**Determination of the biaxial strain in the (0001) plane at which ZrS2 (CdI2 type) attains a target density**

The question addressed was at which biaxial strain in the (0001) plane the density of ZrS2 (CdI2 type) attains 4.01 g/cm³, within 0.01 g/cm³. It was answered by PBE+D3(BJ) calculations performed with GPAW 26.7.0. Calculations can be performed only at the following settings: -2.25, -1.5, -0.75 and 0 %.

The search was started at 0 %. The result was 3.97 g/cm³. So far the result is too low. It is known that stretching a crystal usually lowers its density. Accordingly, -1.5 % is chosen as the next setting, and 4.07 g/cm³ is obtained. A straight line through the last two runs reaches the target at about -0.60 %. The nearest available setting, -0.75 %, was used next and gave 4.02 g/cm³. The tolerance is met, and the search is concluded with three runs in total.